# Selecting among films that contain selenium by ionisation energy

Which of 11 films that contain selenium has an ionisation energy of 5.91 eV, within 0.05 eV? The ionisation energy is calculated with PBEsol in Quantum ESPRESSO, one candidate at a time. Table: band gap for each candidate, taken from earlier calculations.

| candidate | crystal structure | film | band gap (eV) |
|---|---|---|---|
| BiSeCl(001) | Pnma | 7.5 Å | 1.770 |
| Ba2Bi2Se3O2(010) | C2/m | 4.2 Å | 2.282 |
| MgPbSeC(11-20) | R3m | 3.9 Å | 0.587 |
| HgSe(110) | zinc blende | 10.9 Å | 0.262 |
| Sc2GeTe3Se(100) | Imm2 | 11.4 Å | 0.394 |
| Zr3Si3Se4O8(001) | – | 8 Å, Se at the surface | 0.273 |
| Sn2PbSe2S(10-10) | P-3m1 | 7.3 Å | 0.450 |
| Ca3SeS2(11-20) | P-6m2 | 4.0 Å | 2.798 |
| Hg5Se4S(11-20) | R3m | 4.3 Å | 1.133 |
| Zn5SeS4(010) | Cm | 7.7 Å | 2.340 |
| Na2Se3(110) | Cmc2_1 | 11.6 Å | 0.876 |

Earlier results for films that contain selenium show that those with a larger band gap mostly have a higher ionisation energy. This guides the choice of the next candidate.

The calculation for Sn2PbSe2S(10-10), the first candidate, gives 4.92 eV. The value falls short of the target. A crystal with a larger band gap is next, Zn5SeS4(010) with 2.340 eV, and it gives 5.98 eV. A straight line through the last two results puts the target at a band gap of about 2.215 eV. Of the remaining candidates, Ba2Bi2Se3O2(010) comes nearest, at 2.282 eV, and gives 5.02 eV. The search ends without a match. From the results so far and the rule that guided the search, the wanted crystal should have a band gap between 2.282 eV and 2.340 eV. None of the untried candidates falls in that range. The closest result is that of Zn5SeS4(010), with 5.98 eV.